We searched for the strain along [100] under uniaxial stress that brings the mean nearest-neighbour distance of Co3NiSi8 (C2/m) to 2.3176 Å within 0.0005 Å, using PBE in VASP. The possible settings are -1, 0, +1 and +2 %, and no others.

At 0 %, the starting value is 2.3134 Å. With the value too low and given that stretching a crystal usually moves its atoms apart, the search continues at +2 %: 2.3188 Å. The target lies between the results at 0 % and +2 %, so the next run is at +1 %. It gives 2.3176 Å. This lies close enough to the target of 2.3176 Å, and the search is complete after three runs.